### Product of resistivity and mean free path of W (bcc) as a function of biaxial strain in the (001) plane

The biaxial strain in the (001) plane is sought at which the product of resistivity and mean free path of W (bcc) comes to 7.685 ×10⁻¹⁶ Ω m², within 0.060 ×10⁻¹⁶ Ω m². The product of resistivity and mean free path is calculated with PBEsol in the unnamed plane-wave code. Runs can be made only at -3, -2, -1 and 0 %.

First result, at 0 %, is 8.107 ×10⁻¹⁶ Ω m².

Since the first run already sat at an end of the range and came out too high, every remaining candidate lies on one side of it. Next: -1 %. Result: 7.713 ×10⁻¹⁶ Ω m².

This is within the tolerance, and the search ends.